**Which of the crystals that contain zinc has the wanted volume per atom: work so far**

Among 12 crystals that contain zinc, we want one with a volume per atom of 22.8 Å³, accepting a deviation of up to 0.8 Å³. The candidates are run one by one with PBE in VASP. For each candidate we already know the mean atomic mass, as shown below.

| candidate | structure | mean atomic mass (u) |
|---|---|---|
| Zn3Te2S | I-4m2 | 80.57 |
| MnZn3 | Cu3Au type | 62.77 |
| Zn3BN3 | P4/mmm | 35.57 |
| ZnCuSO | Pmmm | 44.25 |
| ZnHg4Te3S2 | R3m | 131.47 |
| Zn2CdTe3 | Cmc2_1 | 104.33 |
| Zn6Te2SeS3 | P3m1 | 68.55 |
| ZnCu2O3 | Pmmn | 40.08 |
| Zn5Hg2SeS6 | R3m | 71.39 |
| ZnCd2Te3 | I-4m2 | 112.17 |
| ZnFeCo4S8 | F-43m | 43.82 |
| Zn3Pt4Si3 | P2/m | 106.07 |

We let earlier results guide the search. For crystals that contain zinc, those with a higher mean atomic mass have mostly shown a larger volume per atom.

1. Our first calculation was for ZnFeCo4S8. Its volume per atom is 15.6 Å³.
2. Too low. We therefore moved to a higher mean atomic mass and took Zn5Hg2SeS6, with 71.39 u. It yields 22.4 Å³.

This crystal meets the target within the tolerance, so no further candidates were needed after two runs.